The goal is to find, among 10 crystals of space group Fm-3m, one with a bulk modulus of 142.17 GPa to within 8.00 GPa. We compute the bulk modulus candidate by candidate, using PBE in VASP. The table below lists the volume per atom of each candidate, known from earlier calculations.

| candidate | volume per atom (Å³) |
|---|---|
| TaMo3 | 16.31 |
| Ca6Ge2SO | 24.89 |
| Ba2LuNbO6 | 14.99 |
| Na6CdCl8 | 24.65 |
| SrCaSn2O6 | 13.68 |
| Mg7Nb | 21.20 |
| Cs2TaCl6 | 33.26 |
| Ba2TiTaO6 | 13.56 |
| Rb2KCrF6 | 18.04 |
| Ta3W | 17.63 |

Going by earlier results for crystals of space group Fm-3m, those whose volume per atom is larger mostly have a bulk modulus that is lower. That steers the next pick.

1. The search opens with Ba2TiTaO6, with a bulk modulus of 162.98 GPa.
2. That is too high, so a crystal with a larger volume per atom comes next: Ba2LuNbO6, with a volume per atom of 14.99 Å³. It gives 142.13 GPa.

So this is the crystal we were looking for.